## Screening crystals that contain indium for a target formation energy

We searched among 11 crystals that contain indium for one with a formation energy of 0.216 eV/atom, within 0.040 eV/atom, calculating the formation energy with PBE in VASP for one candidate at a time.

Values of the mean nearest-neighbour distance for all candidates are available from earlier calculations and are listed below.

| candidate | mean nearest-neighbour distance (Å) |
|---|---|
| Al2GaInSe6 (R3) | 2.579 |
| InCu3AuBi (P-6m2) | 2.658 |
| Mg5AlIn (C2/m) | 2.917 |
| In2Ni3S2 (R-3m) | 2.332 |
| AlGa3In2As5P (P1) | 2.486 |
| Sr2GaIn2Pb (P3m1) | 3.076 |
| Al2InF9 (P4/mmm) | 1.879 |
| In4BiAsP2 (R3m) | 2.649 |
| YSc2In2N5 (Cm) | 2.285 |
| In2Cu3Rh3 (R-3m) | 2.658 |
| InCu2 (P6_3/mmc) | 2.619 |

Since earlier results for crystals that contain indium show that a higher formation energy is mostly found where the mean nearest-neighbour distance is larger, the search was directed accordingly.

The search started with In4BiAsP2, whose formation energy comes out as -0.116 eV/atom. As the value lies below the target, the search continued with InCu3AuBi, which has a larger mean nearest-neighbour distance of 2.658 Å and gives 0.199 eV/atom. This candidate is accordingly the crystal in question, which brought the search to an end.